For a set of 11 crystals of space group I4/mmm, a candidate with a Drude plasma energy of 4.443 eV, within 0.090 eV, was sought. The calculations were performed with the unnamed code and PBEsol, one candidate at a time. Values of the Fermi velocity are available from earlier calculations for all candidates and are collected in the following table.

| candidate | mean Fermi velocity (×10⁵ m/s) |
|---|---|
| NbGe3 | 4.86 |
| AlCu3 | 9.49 |
| Pt3Mo | 4.27 |
| Nb2Ru | 4.09 |
| Pt3Re | 5.21 |
| TiGa2 | 4.58 |
| AuPt2 | 3.63 |
| TaPd2 | 4.08 |
| LiTi2 | 3.04 |
| Ti2In | 2.58 |
| TiPd2 | 3.30 |

Earlier results for crystals of space group I4/mmm show that those with a higher Fermi velocity mostly have a higher Drude plasma energy. This trend was used to guide the choice of candidates. A value of 5.086 eV was obtained for the first candidate, TiGa2. As the value was too high, AuPt2 was taken next because of its lower Fermi velocity of 3.63 ×10⁵ m/s. A value of 6.347 eV was obtained. The value for AuPt2 runs against the assumed trend and lies further from the target, which shows that more than the Fermi velocity is involved. Further candidates were considered. As the value was too high, Ti2In was taken next because of its lower Fermi velocity of 2.58 ×10⁵ m/s. A value of 3.990 eV was obtained. A straight line through the last two results put the target at a Fermi velocity of about 2.78 ×10⁵ m/s. Of the candidates left, LiTi2 came nearest, at 3.04 ×10⁵ m/s, and gave 3.581 eV. Contrary to expectation, the value obtained for LiTi2 lies further from the target, showing that the Fermi velocity alone does not govern the outcome. The search was continued. As the value was too low, TiPd2 was taken next because of its higher Fermi velocity of 3.30 ×10⁵ m/s. A value of 4.482 eV was obtained. Agreement within the tolerance was thereby obtained, and the search among the crystals was ended after five runs.